We want to find the pressure at which MoS2 (P6_3/mmc) has a density of 5.465 g/cm³, to within 0.030 g/cm³. The calculations are done with LDA in CP2K 2026.2. In this protocol, the allowed settings are fixed to 0, 2, 4 and 8 GPa. Intermediate settings cannot be run.

The starting point is 0 GPa, with a result of 5.233 g/cm³.
Known from physics: pressure raises the density. With the current value too low, the search moves to 4 GPa and obtains 5.524 g/cm³.
The runs at 0 GPa and 4 GPa lie on either side of the target. A run at 2 GPa, between them, gives 5.394 g/cm³.
Result of the search: no setting found. Neighbouring settings 2 GPa and 4 GPa give values on either side of the target of 5.465 g/cm³, and both are outside the tolerance. Closest setting: 4 GPa, at 5.524 g/cm³. Linear estimate for the target: about 3.1 GPa.